# On the dependence of the lattice parameter b of MnFe2Ni9 (Cmmm) on pressure

This section determines the pressure at which MnFe2Ni9 (Cmmm) attains a lattice parameter b of 14.73 Å, within 0.01 Å, using PBEsol calculations carried out in VASP. Calculations are available at 0, 3, 6 and 9 GPa and at no other settings.

The first run, at 0 GPa, gives 14.84 Å. The value so far is too high. Since pressure usually shortens the lattice parameters, the next setting is 6 GPa, which gives 14.71 Å. With the target between the values at 0 GPa and 6 GPa, the next setting is 3 GPa, lying between these two. The result is 14.77 Å. Both 3 GPa and 6 GPa, adjacent in the list of settings, give results on opposite sides of the target of 14.73 Å, and neither is close enough. The nearer is 6 GPa, with 14.71 Å. Interpolating linearly between them gives about 5.0 GPa.